The aim was to find the biaxial strain in the (0001) plane at which the density of Mo2TeSeS2 (P3m1) reached 6.29 g/cm³, within 0.01 g/cm³. This was done with PBE+rVV10L calculations in VASP 6.6.1. Runs could be performed only at -0.5, 0, +0.5 and +1 %.

At +0.5 %, the first run gave 6.19 g/cm³. Because stretching a crystal usually lowers its density, and the value obtained so far was too low, the appropriate next setting was 0 %. It gave 6.24 g/cm³. Drawing a straight line through the last two results placed the target near -0.50 %. The closest setting available was -0.5 %, and it gave 6.29 g/cm³. Since this fell within the tolerance, the search stopped after three runs.